Question: which of 11 crystals of space group I4/mmm has a density of 5.51 g/cm³, within 0.50 g/cm³? The density is calculated for one candidate at a time with LAK in VASP. Known values of mean atomic mass for all candidates are given in the following table.

| candidate | mean atomic mass (u) |
|---|---|
| Pt2Sn | 169.62 |
| Ca2ZrO4 | 33.63 |
| KN2 | 22.37 |
| Pt2Ge | 154.26 |
| K2CdH4 | 27.81 |
| Ba3Sc2O5F2 | 51.66 |
| HfAu2 | 190.81 |
| NaAgS | 54.31 |
| Pt2Si | 139.41 |
| LaRu2Si2 | 79.44 |
| BaO2 | 56.44 |

For crystals of space group I4/mmm, earlier results link a higher mean atomic mass to a higher density in most cases. The choice of candidates follows that trend. The first candidate is NaAgS, and its density comes out as 3.20 g/cm³. The value is below target. A higher mean atomic mass should help, so LaRu2Si2 (mean atomic mass 79.44 u) was run next and gives 7.20 g/cm³. From the last two results, a linear estimate calls for a mean atomic mass of roughly 68.82 u. Next is BaO2, with 56.44 u, returning 5.47 g/cm³. This is the crystal the search was looking for, so it ends here.